We want to find, among 11 crystals that contain phosphorus, a crystal whose band gap is 2.0 eV, allowing 0.1 eV. The band gap is calculated for one candidate after another with mBJ in VASP. The crystal structures were relaxed beforehand with r2SCAN.

The following table shows the mean atomic mass, which is known for every candidate.

```json
[
  {"candidate": "Al3SbAsP", "structure": "P3m1", "mean atomic mass (u)": 51.43},
  {"candidate": "Na4HgP2", "structure": "R-3m", "mean atomic mass (u)": 50.64},
  {"candidate": "Zn2PHSe5", "structure": "P-1", "mean atomic mass (u)": 61.96},
  {"candidate": "Mg2GeSnP4", "structure": "I-4", "mean atomic mass (u)": 45.48},
  {"candidate": "In3SbP2", "structure": "Imm2", "mean atomic mass (u)": 88.03},
  {"candidate": "AlP", "structure": "wurtzite", "mean atomic mass (u)": 28.98},
  {"candidate": "Nb2AsP", "structure": "Cm", "mean atomic mass (u)": 72.93},
  {"candidate": "Al2AsP", "structure": "P3m1", "mean atomic mass (u)": 39.96},
  {"candidate": "ZnGeAsP", "structure": "P-4", "mean atomic mass (u)": 60.98},
  {"candidate": "In4Sb3P", "structure": "P-43m", "mean atomic mass (u)": 106.94},
  {"candidate": "B3PN2", "structure": "Imm2", "mean atomic mass (u)": 15.24}
]
```

We are guided by earlier results for crystals that contain phosphorus, in which those with a higher mean atomic mass mostly show a smaller band gap. Our first choice is In3SbP2. The result is 0.7 eV. We are below the target, so we move to a lower mean atomic mass and take Na4HgP2 (50.64 u). The result is 2.0 eV. With this crystal the target of 2.0 eV is met, and the search ends after two runs.